### Setting the Fermi velocity of CrMoN2 (P-3m1) through the strain along [1-100] under uniaxial stress

Calculations with r2SCAN in VASP 6.6.1 are used to find at which strain along [1-100] under uniaxial stress the Fermi velocity of CrMoN2 (P-3m1) comes to 4.550 ×10⁵ m/s, within 0.009 ×10⁵ m/s. The crystal structures were relaxed beforehand with PBEsol. The choice of setting is limited to 0, +0.75, +1.5 and +2.25 %.

The search begins at 0 %, which gives 4.675 ×10⁵ m/s.

The starting setting was at the edge of the range, and its value is too high. So the search can only move one way. Next is +1.5 %, with a result of 4.554 ×10⁵ m/s. The target is met within the tolerance, and the search is complete.